### Finding the biaxial strain in the (100) plane that gives K2Zn6O7 (P4_2/mnm) a chosen mean nearest-neighbour distance

At what biaxial strain in the (100) plane does the mean nearest-neighbour distance of K2Zn6O7 (P4_2/mnm) reach 2.0657 Å, to within 0.0002 Å? We answer this with calculations using SevenNet-l3i5 in SevenNet 0.13.0. The set of available settings is limited to -1.5, -0.75, 0, +0.75 and +1.5 %.

We start at 0 %, which gives 2.0661 Å. At this stage the value is too high. We know that stretching a crystal usually moves its atoms apart, so we move to −1.5 % and obtain 2.0608 Å. The target lies between the results at −1.5 % and 0 %, so the next run is at −0.75 %, between the two. It gives 2.0650 Å. Between −0.75 % and 0 % the result passes through 2.0657 Å, but neither setting gives a value within the tolerance. The nearer one is 0 %, with 2.0661 Å. On a straight line between the two results, the target would sit at approximately −0.27 %.